Question: which of these 12 crystals of space group P1 that contain aluminium reaches a volume per atom of 11.2 Å³, within 0.5 Å³? We answer it with PBE in VASP 6.6.1, one candidate per run. Below is the mean atomic mass of each candidate. These values are already known.

```
candidate,mean atomic mass (u)
Al4N3,21
Al3Ga4N7,33
Al2GaAs3,58
Al2InN3,35
Al3Si2N3,22
Al7C6N7,18
Al4W5Mo7,106
Al6O,25
AlB2As3,46
Al3InSb4,85
TiBe14Al5,15
AlH4,6
```

This rule holds for crystals of space group P1 that contain aluminium in earlier results: if the mean atomic mass is higher, the volume per atom is mostly larger too. It guides the search. The search begins with AlH4, which gives 10.5 Å³. Too low. We move to a higher mean atomic mass and choose TiBe14Al5, whose mean atomic mass is 15 u. The result is 10.9 Å³. This is the crystal we were looking for.